For Ti3PdSi4 (Pm) I wanted the share of Si replaced by Bi at which the lattice parameter c reaches 6.70 Å, within 0.03 Å. I searched for it with r2SCAN calculations in VASP 6.6.1. The settings are limited to 0, 6.25, 12.5 and 25 %, so any run has to use one of them.

My first run was at 25 %. It gave 7.05 Å. My first run used a setting at one end of the available range, and its value was already too high. That left only the settings on one side, so I ran 12.5 % next, which gave 6.97 Å. Closer, but not yet there. Going further, to 6.25 %, gave 6.71 Å. Since this lies within the tolerance, no further runs were needed. The search took three runs in total.